For TiSiO4 (Cmmm), the question was at which biaxial strain in the (001) plane its in-plane stress would equal -7.50 GPa, to within 0.70 GPa. Runs with PET-MAD-S 1.6+D3(BJ) in UPET were made to answer it. Runs could be performed only at -1.5, -0.75, +0.75 and +1.5 %.

A first run was made at -0.75 % and gave -3.61 GPa. Because more stretching needs more tensile stress, and the value obtained so far was too high, the appropriate next setting was -1.5 %. It gave -7.51 GPa. Since this fell within the tolerance, the search stopped after two runs.